At what isotropic strain does the energy above the undeformed crystal of Cu3SbS4 (I-42m) come to 45 meV/atom, within 2 meV/atom? This is answered by calculations with PBEsol, carried out in the unnamed code. Calculations exist at -3, -2.25, -1.5 and −0.75 %. Settings in between were not run.

The search starts at −2.25 %, where the result is 24 meV/atom. So far the value is too low. It is known that the energy rises as the crystal is deformed further. This points to −3 % as the next setting, and the run there gives 44 meV/atom. Since this falls within the tolerance, the search is complete.